Li3Bi (Fm-3m): reaching a target density by varying the strain along [111] under uniaxial stress

The question here is at which strain along [111] under uniaxial stress the density of Li3Bi (Fm-3m) comes to 5.280 g/cm³, to within 0.006 g/cm³. Calculations with PBEsol in VASP are used to find it. Keep in mind that runs are possible at -2.25, -1.5, -0.75 and 0 % and at no other settings.

The first run, at 0 %, gives 5.202 g/cm³.

The result is too low. Physics helps with the next choice here: stretching a crystal usually lowers its density. Following this, we move to −0.75 %, which gives 5.240 g/cm³.

Fitting a straight line to the last two points, we expect the target at roughly −1.54 %. The closest available choice, −1.5 %, yields 5.280 g/cm³.

Since this falls within the tolerance, the search ends after three runs.